# Selecting from crystals of space group Amm2 by their mean nearest-neighbour distance

The aim is to find, among 9 crystals of space group Amm2, a crystal whose mean nearest-neighbour distance is 1.94 Å within 0.02 Å. We calculate one candidate after another, using r2SCAN in VASP.

For every candidate we already know the mean atomic mass, given in the following table.

| candidate | mean atomic mass (u) |
|---|---|
| Zr3HfO8 | 48.3 |
| Nb3V2CN4 | 44.9 |
| Cu2AgSn | 88.4 |
| Ti3VW2N6 | 53.9 |
| Si5GeSn2 | 56.3 |
| ZrTiSi4 | 41.9 |
| Ta2Mo2Si5Ge3 | 76.0 |
| Si12GeSnC10 | 27.0 |
| NbW2CN2 | 83.4 |

Previous results for crystals of space group Amm2 point to a simple trend, in which those with a higher mean atomic mass mostly also have a larger mean nearest-neighbour distance. The choice of candidates follows this trend. Starting with NbW2CN2, we get 2.20 Å. To bring the result down, we choose Si5GeSn2, whose mean atomic mass is lower at 56.3 u. The calculation gives 2.42 Å. For Si5GeSn2 the result moved the wrong way, against the rule of thumb, which shows that the mean atomic mass does not settle everything. The search continues. To bring the result down, we choose Si12GeSnC10, whose mean atomic mass is lower at 27.0 u. The calculation gives 1.94 Å. This crystal meets the target of 1.94 Å within the tolerance, which ends the search after three runs.